At which strain along [1-100] under uniaxial stress does the transverse strain of WMoSeS3 (P3m1) reach -0.293 %, within 0.060 %? Calculations with PET-OMat-S+D3(BJ) in UPET 0.3.1 answer this question. For this search, the permitted settings are -3, -1.5, +1.5 and +3 % and no others.

The search begins at -1.5 %, which gives 0.304 %. Because a crystal that is stretched in one direction usually shrinks across it, a value that is too high calls for a move toward +1.5 %. The run there gives -0.293 %. With this, the search is complete after two runs.